Target: a formation energy of -2.38 eV/atom, within 0.10 eV/atom. Candidates: 9 crystals that contain tin. Method: SevenNet-l3i5 in SevenNet 0.13.0, one crystal per run. The candidates and their known mean atomic mass are listed below.

| candidate | structure | mean atomic mass (u) |
|---|---|---|
| HgSiSnO | R3m | 90.85 |
| SiSnC2 | P6_3mc | 42.70 |
| Ge2Sn5C3 | P3m1 | 77.48 |
| Sn4TeS7 | R3m | 68.91 |
| Mg2SiSnN4 | C2 | 31.43 |
| TiGe2SnO6 | P4/mmm | 40.78 |
| Ba2TiSnO6 | Fm-3m | 53.72 |
| Si2Ge3Sn3 | P3m1 | 78.77 |
| Si4GeSnO12 | C2 | 27.54 |

Earlier results for crystals that contain tin show that those with a higher mean atomic mass mostly have a higher formation energy. We use this to guide the choice of the next candidate. First up is Si2Ge3Sn3, with a calculated formation energy of 0.10 eV/atom. Since the value is too high, the next choice is Mg2SiSnN4, whose mean atomic mass of 31.43 u is lower. It yields -0.76 eV/atom. That is above the target, so the next candidate should have a lower mean atomic mass: Si4GeSnO12, whose mean atomic mass is 27.54 u. It gives -2.33 eV/atom. That meets the requirement, and this crystal is the one the search was after. The search took three runs.